# Determination of the share of In replaced by Ga required for a given longitudinal speed of sound of InP (zinc blende)

The question is at which share of In replaced by Ga the longitudinal speed of sound of InP (zinc blende) reaches 5.0 km/s, within 0.1 km/s. It is answered by calculations with PBE in Quantum ESPRESSO. At settings other than 0, 25, 50, 75 and 100 %, no runs could be done.

The search begins at 100 %, where the result is 6.0 km/s. The first run was made at one end of the available range of settings, and its value was too high. Only settings on one side therefore remain, and the next run, at 75 %, gives 5.6 km/s. The direction was correct, the step too small. Continuing to 25 % gives 4.9 km/s. The deviation from the target is now within the tolerance, and the search is concluded.

Each of the runs discussed above appears in the table below, in order of execution.

| share replaced (%) | longitudinal speed of sound (km/s) |
|---|---|
| 100 | 6.0 |
| 75 | 5.6 |
| 25 | 4.9 |